## The density of Hf2VC3 (C2/m) as we varied the strain along [010] under uniaxial stress

The question was at which strain along [010] under uniaxial stress the density of Hf2VC3 (C2/m) would reach 11.053 g/cm³, within 0.010 g/cm³, and we answered it with PET-OMAD-S calculations in UPET. Only the settings -2, -1, 0, +1 and +2 % are admissible for the calculations.

We opened with a run at 0 %. It returned 11.114 g/cm³. Since stretching a crystal usually lowers its density, and our value was too high, we went to +2 % next. It came out at 10.996 g/cm³. The linear estimate from the last two runs put the target at about +1.0 %, so we went to +1 %, the nearest available setting. That gave 11.056 g/cm³. That landed within the tolerance, which ended the search.